The density of states near the Fermi level of crystals that contain ruthenium and a search for a chosen value

In this part I wanted to find out which of 13 crystals that contain ruthenium has a density of states near the Fermi level of 1.18 states/eV per atom, within 0.03 states/eV per atom. I calculated the density of states near the Fermi level for one candidate at a time with PBEsol in FLEUR. The atomic positions and cell shapes come from a relaxation that I had done before with PBE. I started from the known mean atomic mass of the candidates, listed below.

```
candidate   structure  mean atomic mass (u)
Al4CuRu        P4/mmm                    45
MnPd2Ru          Pmmm                    92
Co3Cu5Ru2       P-6m2                    70
YHfRu2         P4/mmm                   117
HfRuN2          P-6m2                    77
ZrCrRu2        P4/mmm                    86
Al2NiRu        P4/mmm                    53
AlRuBi2O6          R3                    64
Co3NiRu4       P4/mmm                    80
TaRu3      Cu3Au type                   121
TiTaAlRu         P4mm                    89
RhRu             C2/m                   102
MnCoPtRu         P4mm                   103
```

For crystals that contain ruthenium, earlier results suggest that the density of states near the Fermi level is mostly higher when the mean atomic mass is higher. I used this rule to pick candidates.

The search started with Co3Cu5Ru2, whose density of states near the Fermi level turned out to be 0.85 states/eV per atom. To bring the result up, I went to MnPd2Ru, which has a higher mean atomic mass (92 u). Its result was 1.13 states/eV per atom. Using the last two results for a linear estimate, I expected the target at a mean atomic mass of about 96 u. Among the remaining crystals, RhRu with 102 u was the nearest, and its result was 1.17 states/eV per atom. So this is the crystal I was searching for, and I stopped at this point.